### Finding the share of Cd replaced by Hg that gives CdSe (wurtzite) a chosen mean nearest-neighbour distance

The goal here is to find the share of Cd replaced by Hg at which CdSe (wurtzite) has a mean nearest-neighbour distance of 2.673 Å, within 0.002 Å. We answer this with SevenNet-0+D3(BJ), using SevenNet. The set of allowed settings is limited to 0, 25, 50, 75 and 100 %.

The first run, at 50 %, gives 2.663 Å. That is too low. To find out which way to move, a second run at 25 % is needed. It gives 2.658 Å. The last step went the wrong way. So the next run is on the other side, at 75 %, and gives 2.667 Å. That step was in the right direction, but short of the target. A run further on, at 100 %, gives 2.678 Å. The target 2.673 Å lies between the results for 75 % and 100 %, which are neighbouring settings, but neither result is within the tolerance. The closest is 100 %, with 2.678 Å. A straight line between the two results reaches the target at about 89 %.